Problem: at which strain along [001] under uniaxial stress does the transverse strain of Ba4Mg2In2Si3Ge (Fmm2) reach 0.117 %, to within 0.020 %? This is answered by calculations with PBEsol in the unnamed code. The available settings are -1, -0.5, +0.5 and +1 %. Runs cannot be performed anywhere else.

The first run, at +1 %, gives -0.231 %. At present the value is too low. It is known that a crystal that is stretched in one direction usually shrinks across it, so the search moves to +0.5 %. This gives -0.117 %. A straight line through the two latest results meets the target near -0.53 %, so the next run is at -0.5 %: 0.121 %. This is within the tolerance of the target, so the search ends here.